Using rev-vdW-DF2 in CP2K, I calculate the bulk modulus of 11 crystals that contain tantalum one at a time until one gives 165 GPa within 10 GPa.

From earlier calculations, I already have the volume per atom for every candidate:

```
candidate     structure  volume per atom (Å³)
Ta3Nb             Fm-3m                  18.0
HfTaGe2          P4/mmm                  19.0
TaAs             I4_1md                  17.6
TaCdSe2           P-6m2                  23.7
TaC           rock salt                  11.0
TaPd3        Cu3Au type                  15.4
Ta2Si      antifluorite                  18.3
HfTaC2           P4/mmm                  11.6
TaSnSe2S2            Pm                  24.4
TaWSe2S2          P-6m2                  20.1
TaSe2         CdI2 type                  22.2
```

I chose candidates with this in mind: among crystals that contain tantalum, earlier results show that the bulk modulus is mostly lower where the volume per atom is larger.

TaC comes first, and its bulk modulus is 335 GPa. Since the value is above the target, I choose Ta2Si, whose volume per atom is larger at 18.3 Å³. Its result is 171 GPa. This crystal meets the target of 165 GPa, which ends the search.